**Finding a crystal with a chosen mean nearest-neighbour distance among crystals of four elements**

Which of 16 crystals of four elements has a mean nearest-neighbour distance of 2.73 Å, within 0.03 Å? To find out, I calculated the mean nearest-neighbour distance for one candidate at a time. I used MACE-MPA-0 in MACE. The mean atomic mass is already known for every candidate. It is listed in the table below.

\begin{tabular}{lrr}
\hline
candidate & structure & mean atomic mass (u) \\
\hline
Sr2NiWO6 & Fm-3m & 51.4 \\
Sc3Ga2InN6 & Cm & 39.4 \\
LaAl2SbO6 & P4/mmm & 41.1 \\
Zr3Hf4TiO4 & Cm & 91.6 \\
SrBiAsO6 & P312 & 51.9 \\
Ba2ScNbO6 & Pmm2 & 50.9 \\
Cd3Ni2Ag2Sn3 & Pm & 102.6 \\
MgHgPb3Te5 & R3m & 148.4 \\
Na8TeSeO10 & P1 & 27.5 \\
RbMnCuN2 & P-4m2 & 46.4 \\
TaNbWP3 & P3m1 & 91.8 \\
Ti4SN4O & Cm & 29.6 \\
CaNb2PbO6 & P4/mmm & 52.9 \\
Cr4AlAuS8 & F-43m & 49.2 \\
FeNi4Cu2Pt & P4mm & 76.6 \\
Co2Pt5RuSi8 & Cm & 88.7 \\
\hline
\end{tabular}

The choice of candidate follows earlier results. For crystals of four elements, the mean atomic mass and the mean nearest-neighbour distance mostly rise together.

For the first run, I chose MgHgPb3Te5. Its calculated mean nearest-neighbour distance is 3.13 Å.

Since the value is too high, the search moves to a lower mean atomic mass. The next candidate is Cd3Ni2Ag2Sn3, with 102.6 u. It gives 2.71 Å.

The target of 2.73 Å is met within the tolerance. The search over crystals took two runs.